The task is to find which of 10 crystals of space group P3m1 comes to a bulk modulus of 48.85 GPa, allowing 1.00 GPa. The candidates are calculated with Stillinger-Weber in LAMMPS 22 Jul 2025, one at a time.

The table below lists the mean nearest-neighbour distance of each candidate, taken from earlier calculations.

```json
[
  {"candidate": "Cd4SeS3", "mean nearest-neighbour distance (Å)": 2.535},
  {"candidate": "ZnCd2HgTe4", "mean nearest-neighbour distance (Å)": 2.734},
  {"candidate": "Zn4Cd4Te5S3", "mean nearest-neighbour distance (Å)": 2.552},
  {"candidate": "Zn3HgSe4", "mean nearest-neighbour distance (Å)": 2.471},
  {"candidate": "Cd3TeS2", "mean nearest-neighbour distance (Å)": 2.566},
  {"candidate": "Zn3TeS2", "mean nearest-neighbour distance (Å)": 2.401},
  {"candidate": "Zn2HgTe2S", "mean nearest-neighbour distance (Å)": 2.561},
  {"candidate": "Hg3TeS2", "mean nearest-neighbour distance (Å)": 2.575},
  {"candidate": "Zn3HgTe2SeS", "mean nearest-neighbour distance (Å)": 2.513},
  {"candidate": "Zn3Cd2HgTe6", "mean nearest-neighbour distance (Å)": 2.693}
]
```

Earlier results for crystals of space group P3m1 show that those with a larger mean nearest-neighbour distance mostly have a lower value of the bulk modulus. This was used to guide the choice of candidates.

Zn4Cd4Te5S3 is calculated first, with a result of 59.90 GPa.

This is too high, so the next candidate has a larger mean nearest-neighbour distance: Hg3TeS2, with 2.575 Å. It gives 55.76 GPa.

The value is too high. The next choice is therefore Zn3Cd2HgTe6, which has a larger mean nearest-neighbour distance of 2.693 Å, and its result is 48.39 GPa.

This is within the tolerance of the target, so this crystal is the one that was looked for.